Using PBEsol in SIESTA, we vary the pressure for Si4Sn3C (Pm) until its density comes to 4.60 g/cm³, within 0.01 g/cm³. Only the settings 0, 0.5, 1 and 2 GPa are available for runs.

Our first run is at 0 GPa. It yields 4.54 g/cm³. The current result is too low. We know that pressure raises the density, so we move to 0.5 GPa, and the value there is 4.57 g/cm³. A straight line through the last two runs reaches the target at about 1.00 GPa. The nearest available setting is 1 GPa, which gives 4.60 g/cm³. The result lies within the tolerance, and the search is done after three runs.